We look for the biaxial strain in the (001) plane at which Ba2TiSnO6 (Fm-3m) has a band gap of 2.87 eV (to within 0.01 eV), using AM05 in SIESTA 5.4.2. Runs can be performed at -2.25, -1.5, -0.75 and 0 %, but not at any intermediate setting.

Starting at 0 %, we obtain 2.63 eV.

A value that is too low at an end setting leaves only one direction open. Moving that way, we try -0.75 % next and find 2.72 eV.

A linear estimate from the last two results points to about -2.00 %, so we run at -2.25 % and obtain 2.87 eV.

This lies within the tolerance, which completes the search.